# HfSe2 (single layer): adjusting the strain along the line at right angles to a shortest lattice vector under uniaxial stress to match a given minimum direct gap

In this exercise we ask at which strain along the line at right angles to a shortest lattice vector under uniaxial stress the minimum direct gap of HfSe2 (single layer) reaches 1.244 eV, within 0.009 eV. We answer it with PBE calculations in FLEUR. A relaxation with LDA provided the crystal structures for these calculations. The available settings are limited to 0, +0.8, +1.6 and +2.4 %.

As a starting point we take 0 %, which gives 1.416 eV. We began at one end of the range and got a value above the target. The search can only continue in one direction now. Trying +1.6 % gives 1.297 eV.

Drawing a straight line through the last two points, we expect the target near +2.31 %. We run the closest setting, +2.4 %, and get 1.239 eV. This is within the tolerance, so the search ends here.